At which biaxial strain in the (0001) plane does the volume per atom of AlGaInP3 (P3m1) reach 22.3 Å³? A deviation of 0.1 Å³ is allowed. The runs use PBE in ABINIT 10.8.3. The settings at which a calculation may be performed are restricted to -3, -2, -1 and 0 %.

A first calculation at 0 % gives 22.7 Å³. So far the result was too high. It is known that stretching a crystal usually gives it more volume. That pointed to -2 % as the next setting. The run gave 22.0 Å³.

A straight line through the last two runs reaches the target at about -1.1 %. The nearest available setting is -1 %. It gives 22.4 Å³. The target is 22.3 Å³, and this is within the tolerance. We stop here.

The table below lists every run. The runs appear in the order in which they were made.

```json
[
  {"strain (%)": 0, "volume per atom (Å³)": 22.7},
  {"strain (%)": -2, "volume per atom (Å³)": 22.0},
  {"strain (%)": -1, "volume per atom (Å³)": 22.4}
]
```